Among 11 crystals that contain sulfur, we look for a Fermi velocity of 5.05 ×10⁵ m/s, within 0.10 ×10⁵ m/s. Calculations with LDA (VWN) in FLEUR handle one candidate at a time. The atomic positions and cells come from an earlier relaxation with r2SCAN.

Each candidate comes with a known mean atomic mass:

```
candidate  structure  mean atomic mass (u)
Ga2TeS          R-3m                  74.8
NbS           I4_1md                  62.5
NbS        rock salt                  62.5
Ti2SeS          Imm2                  51.7
Cd2SeS          R-3m                  84.0
NbS        NiAs type                  62.5
CdHgS2        P4/mmm                  94.3
ZnS        rock salt                  48.7
ZrS           P4/nmm                  61.6
In2TeS          R-3m                  97.3
NbS         P6_3/mmc                  62.5
```

For crystals that contain sulfur, the mean atomic mass and the Fermi velocity tend to rise together. Earlier results show that a higher mean atomic mass mostly means a higher Fermi velocity. The search follows that hint.

1. First up is In2TeS, with a result of 7.07 ×10⁵ m/s.
2. That is too high, so the next candidate should have a lower mean atomic mass. The choice is Ga2TeS, whose mean atomic mass is 74.8 u. It gives 8.38 ×10⁵ m/s.
3. The result for Ga2TeS moved away from the target, against the rule of thumb. So the mean atomic mass is not all that counts. The search goes on. Next, because the value is too high, comes Ti2SeS, whose mean atomic mass of 51.7 u is lower. Its result is 2.37 ×10⁵ m/s.
4. By a linear estimate, the target sits at a mean atomic mass of about 62.0 u. The best match left is ZrS, whose mean atomic mass is 61.6 u. The calculation gives 4.99 ×10⁵ m/s.

That result is close enough to the target of 5.05 ×10⁵ m/s. The search ends with this crystal.